### Looking for the right minimum direct gap among crystals of three elements

Among 13 crystals of three elements, we calculate the minimum direct gap of one candidate at a time with PBE in FLEUR, looking for one within 0.10 eV of 2.51 eV. The crystal structures were relaxed beforehand with PBEsol, a different method from the one used for these values. To guide the search, the mean atomic mass of each candidate is listed below:

| candidate | structure | mean atomic mass (u) |
|---|---|---|
| LiBiS2 | R-3m | 70 |
| MgTiO3 | R-3 | 24 |
| In2SbCl | Pmn2_1 | 97 |
| InAlN2 | R-3m | 42 |
| Ca3BiP | Pm-3m | 72 |
| NbGaO4 | I-4m2 | 38 |
| CaZn2As2 | P-3m1 | 64 |
| Cd2HgTe3 | I-4m2 | 135 |
| HfSnO3 | cubic perovskite | 69 |
| Sc3AlN4 | Cmmm | 27 |
| YAlO3 | R-3 | 33 |
| KNbO3 | P4mm | 36 |
| Al3InO6 | R-3 | 29 |

For crystals of three elements, earlier results show that mean atomic mass and minimum direct gap tend to move in opposite directions: a higher mean atomic mass mostly means a smaller minimum direct gap. We use this to pick the next candidate.

Our first calculation, for In2SbCl, gives 0.55 eV. That is too low, so the next pick has a lower mean atomic mass: CaZn2As2, at 64 u. It gives 0.50 eV. So CaZn2As2 went the wrong way. The rule of thumb does not always hold, and the mean atomic mass is only part of the picture. Since the value falls short, we look for a lower mean atomic mass and choose MgTiO3, with 24 u. Its result is 3.65 eV. A straight line through the last two results puts the target at a mean atomic mass of about 38 u. Of the crystals left, NbGaO4 comes closest, at 38 u, and it gives 2.13 eV. Drawing a straight line through the last two points suggests a mean atomic mass of roughly 34 u. The nearest remaining candidate is YAlO3 (33 u), which gives 4.90 eV. The result is above the target, so we turn to a crystal with a higher mean atomic mass, namely KNbO3 (36 u), which gives 2.47 eV. So this is the crystal we set out to find, and it took six runs to get there.